Screening crystals that contain aluminium by longitudinal speed of sound

Which of these 12 crystals that contain aluminium reaches a longitudinal speed of sound of 5.844 km/s, to within 0.100 km/s? To find out, we run PET-OMat-S calculations in UPET 0.3.1, one crystal after another.

The table below lists the mean atomic mass of each candidate, which is already known.

| candidate | structure | mean atomic mass (u) |
|---|---|---|
| NbAl2Ni | I-4m2 | 51.39 |
| TiAl2Ni | Pmc2_1 | 40.13 |
| Ta2AlCu | Pmmm | 113.11 |
| Al2GaIn2Sb5 | Cm | 96.21 |
| AlBAsN | Pmm2 | 31.68 |
| Al2In2AsN5 | R3m | 42.86 |
| Sr4AlGa3Si4H4 | P3m1 | 43.94 |
| AlNiCu | Imm2 | 49.74 |
| LaAl | CsCl type | 82.95 |
| Sc3AlC | Pm-3m | 34.77 |
| Al4Cu2AsPSe4 | C222 | 54.73 |
| AlIn4P2N3 | R3m | 59.02 |

For crystals that contain aluminium, earlier calculations suggest that as mean atomic mass rises, longitudinal speed of sound tends to fall. The choice of the next candidate follows this trend. For Al4Cu2AsPSe4, the first candidate, we get 5.197 km/s. The result is below the target. Next is TiAl2Ni, whose mean atomic mass is lower at 40.13 u, and it comes out at 5.944 km/s. This crystal meets the target within the tolerance. The search took two runs in total.